This search addresses the biaxial strain in its plane at which MoTeSe (single layer) attains an effective hole mass of 0.611 mₑ (tolerance 0.005 mₑ), using GPAW 26.7.0 at the PBEsol level. Only the settings 0, +1.2, +2.4 and +3.6 % were accessible to the calculations.

At +1.2 %, a value of 0.654 mₑ is obtained. This exceeds the target, and with only one run available the direction of change is unknown. A run at +2.4 % gives 0.608 mₑ. The target of 0.611 mₑ is thus met within the tolerance, and no further runs were required.